**Tuning the mean nearest-neighbour distance of MgSiO3 (Pnma) by strain along [100] under uniaxial stress**

Looking for the strain along [100] under uniaxial stress that gives MgSiO3 (Pnma) a mean nearest-neighbour distance of 1.830 Å (within 0.001 Å). Using PET-MAD-S 1.6 in UPET. We can compute at -0.75, 0, +0.75 and +1.5 % and at no other settings.

First calculation at +1.5 % gives 1.841 Å.

Value too high at this point. Stretching a crystal usually moves its atoms apart, so we try +0.75 % next. The run gives 1.839 Å.

Good direction. Not enough. Tried 0 %: 1.834 Å.

By a straight line through the last two points, the target lies at about -0.60 %. The run at -0.75 %, the closest setting available, gives 1.830 Å.

The result is within the tolerance. The search is finished after four runs.